### Which of the sheets that contain tantalum has the wanted work function

Which of these 13 sheets that contain tantalum reaches a work function of 5.083 eV within 0.020 eV? Running them in turn with r2SCAN in VASP.

Below is the mean nearest-neighbour distance for every candidate, taken from earlier calculations.

| candidate | mean nearest-neighbour distance (Å) |
|---|---|
| TaMo3Se8 | 2.540 |
| TaTeSe | 2.665 |
| TaSnSe4 | 2.632 |
| TaWTe4 | 2.746 |
| HfTaTeSeS2 | 2.565 |
| Hf3TaSe8 | 2.632 |
| TaWSe4 | 2.553 |
| TaTe2 | 2.799 |
| TaMoTe4 | 2.747 |
| TaSnSeS3 | 2.515 |
| TaMoS4 | 2.429 |
| TaMo3Te8 | 2.738 |
| HfTaSe2S2 | 2.529 |

For sheets that contain tantalum, a larger mean nearest-neighbour distance mostly goes with a smaller work function. That is from earlier results. We use it to pick the next candidate.

Run 1 is TaSnSeS3. Its work function comes out at 5.420 eV. Over target, so larger mean nearest-neighbour distance next. Candidate TaSnSe4, mean nearest-neighbour distance 2.632 Å. Result: 5.427 eV. TaSnSe4 moved away from the target, against the rule of thumb. So mean nearest-neighbour distance is not all that counts. Search continues. Over target, so larger mean nearest-neighbour distance next. Candidate TaWTe4, mean nearest-neighbour distance 2.746 Å. Result: 4.995 eV. From the last two results, a straight line points to a mean nearest-neighbour distance of about 2.723 Å. Ran TaMo3Te8 (2.738 Å): 5.069 eV. This is the crystal we were looking for. The search ends.